Picking a crystal with a set elastic constant C33 from crystals that contain tantalum

Which of these 8 crystals that contain tantalum has an elastic constant C33 of 111 GPa, give or take 10 GPa? One candidate at a time, PET-OMat-S calculations in UPET 0.3.1 answer that. Here is the volume per atom for each candidate, taken from earlier calculations:

| candidate | structure | volume per atom (Å³) |
|---|---|---|
| TaNbN2 | P4/mmm | 10.9 |
| TaNbAl10 | P312 | 16.3 |
| TaNbCr2N2 | P4mm | 11.3 |
| TaCo6W | P-6m2 | 11.8 |
| TaTe4 | P4/mcc | 30.0 |
| TaV5N6 | P-6m2 | 9.0 |
| ZrTa2Nb2WN6 | P-6 | 11.8 |
| TaPt | P4/nmm | 17.0 |

For crystals that contain tantalum, earlier results suggest that a larger volume per atom usually comes with a lower elastic constant C33, so the choice follows that trend.

1. For TaNbCr2N2, the first candidate, the calculation gives 492 GPa.
2. With the last result too high, TaNbAl10 follows (volume per atom 16.3 Å³, which is larger), and it gives 213 GPa.
3. A straight line through the last two results puts the target at a volume per atom of about 18.1 Å³. Of those left, TaPt comes nearest (17.0 Å³), and it gives 325 GPa.
4. Against expectation, TaPt lands further from the target, which shows that volume per atom isn't the only factor. To bring the value down, TaTe4 is next, as its volume per atom is larger (30.0 Å³). The result is 112 GPa.

Close enough: this is the crystal that was wanted.